### On the pressure required for a given lattice parameter c of Ba2NbSnO6 (P4/mmm)

At which pressure does the lattice parameter c of Ba2NbSnO6 (P4/mmm) come to 8.213 Å, within 0.010 Å? Calculations with r2SCAN, carried out in VASP 6.6.1, are used to answer this. A run may be performed at each of the settings 0, 5, 10 and 15 GPa, but at no other setting.

The first run, at 0 GPa, gives 8.285 Å.

The result so far is too high, and since pressure usually shortens the lattice parameters, the setting 5 GPa is the appropriate next step. It gives 8.209 Å.

This lies within the tolerance of the target value, and no further runs are needed.

An interpolation between the runs places the exact value of 8.213 Å at about 4.74 GPa.